This search aimed to find the biaxial strain in the (11-20) plane that brings the minimum optical phonon frequency of Cu (hcp) to 112.9 cm⁻¹, within 1.0 cm⁻¹. All runs used PBEsol in Quantum ESPRESSO. The possible settings were 0, +1, +2 and +3 %, and runs were restricted to these.

The first run, at +2 %, gave 96.0 cm⁻¹. Too low. With only one point the direction was unclear, so we ran a second calculation at +1 %, which gave 103.7 cm⁻¹.

A straight line through the last two runs reached the target at about -0.2 %. The nearest available setting was 0 %, which gave 112.4 cm⁻¹. It lay within the tolerance, and the search stopped there.

Below, the runs described so far are listed in the order they were carried out.

| strain (%) | min. optical phonon at Γ (cm⁻¹) |
|---|---|
| 2 | 96.0 |
| 1 | 103.7 |
| 0 | 112.4 |